**Finding the biaxial strain in the (001) plane that gives LiScTeS (Pmm2) a desired density**

Calculations with PET-OMat-S in UPET are used to determine the biaxial strain in the (001) plane at which LiScTeS (Pmm2) reaches a density of 3.99 g/cm³, allowing a deviation of 0.01 g/cm³. Calculations are available only at -3, -2, -1 and 0 %, so the answer can be given only in terms of these settings.

The first run, at 0 %, gives 3.87 g/cm³. It is established that stretching a crystal usually lowers its density. As the value found up to this point is too low, the search continued at -2 %, where the calculation gave 3.95 g/cm³. The last two runs, joined by a straight line, suggest that the target lies at about -3.0 %. The next run therefore uses -3 %, the nearest setting available, and gives 3.99 g/cm³. With this value inside the tolerance, the search is complete, having taken three runs in total.